### Finding the strain along [001] under uniaxial stress at which Li2Se (antifluorite) reaches a target uniaxial stress

The question addressed here is which strain along [001] under uniaxial stress brings the uniaxial stress of Li2Se (antifluorite) to 0.90 GPa, to within 0.09 GPa, and it is answered by a series of PBEsol calculations with SIESTA. Only the settings -1.6, -0.8, +0.8 and +1.6 % are admissible in the runs, which means that the search proceeds over these values alone.

The first run, at +0.8 %, gives 0.45 GPa.

As the current result is too low and more stretching needs more tensile stress, the search continues on the side this indicates, with +1.6 %. That run gives 0.91 GPa.

That is close enough to the target, so the search stops at this point, having taken two runs.

From interpolation between the runs, a value of exactly 0.90 GPa corresponds to a setting of about +1.583 %.